The transverse strain of TaNbRu6 (P4/mmm) as we varied the strain along [100] under uniaxial stress

What we set out to find was the strain along [100] under uniaxial stress that brought the transverse strain of TaNbRu6 (P4/mmm) to 0.28 % within 0.05 %, using PBEsol calculations in VASP 6.6.1. Only the settings -1.5, -0.75, +0.75 and +1.5 % are admissible for the calculations.

Our first try was at +1.5 %, which came out at −0.51 %. Since a crystal that is stretched in one direction usually shrinks across it, and our value was too low, we went to −0.75 % next. It came out at 0.29 %.

So we had hit the target within the tolerance and stopped. Between the runs, an interpolation put exactly 0.28 % at roughly −0.722 %.